# Films that contain mercury with a given ionisation energy

For 9 films that contain mercury, the question is which one has an ionisation energy of 6.0 eV within 0.1 eV. Runs use PBEsol with Quantum ESPRESSO 7.5, one crystal at a time.

For each candidate, the mean nearest-neighbour distance is known from earlier calculations:

\begin{tabular}{lrrr}
\hline
candidate & crystal structure & film & mean nearest-neighbour distance (Å) \\
\hline
Cd4HgTe5(100) & Imm2 & 4.6 Å & 2.75 \\
HgCdTe2(11-20) & P3m1 & 4.6 Å & 2.74 \\
CdHgTeS(11-20) & P3m1 & 8.7 Å & 2.56 \\
KHgSb(11-20) & P6\_3/mmc & 9.6 Å & 2.94 \\
Cd2HgF6(100) & Immm & 7.7 Å & 2.30 \\
CdHg4Te5(100) & I-4m2 & 6.9 Å & 2.78 \\
Cd3Hg2Te5(100) & I-4m2 & 6.9 Å & 2.78 \\
ZnCdHgSe3(11-20) & P3m1 & 6.3 Å & 2.50 \\
CdHg2S3(11-20) & P3m1 & 6.2 Å & 2.48 \\
\hline
\end{tabular}

In earlier results for films that contain mercury, those whose mean nearest-neighbour distance is larger mostly have a lower ionisation energy. The selection follows this rule, restricted to films that contain mercury.

First candidate: Cd2HgF6(100), giving 7.4 eV. This is too high, so a crystal with a larger mean nearest-neighbour distance is next: Cd4HgTe5(100), with 2.75 Å. It gives 5.3 eV. Drawing a straight line through the last two results gives a mean nearest-neighbour distance near 2.60 Å. CdHgTeS(11-20), with 2.56 Å, is the closest left and gives 5.5 eV. The next candidate, CdHg2S3(11-20), has a smaller mean nearest-neighbour distance of 2.48 Å and gives 5.6 eV. The search did not find the wanted crystal. Its mean nearest-neighbour distance should fall between 2.30 Å and 2.48 Å, going by the rule followed and the results from four runs. No candidate left untried lies in that interval. The closest result was for CdHg2S3(11-20), with 5.6 eV.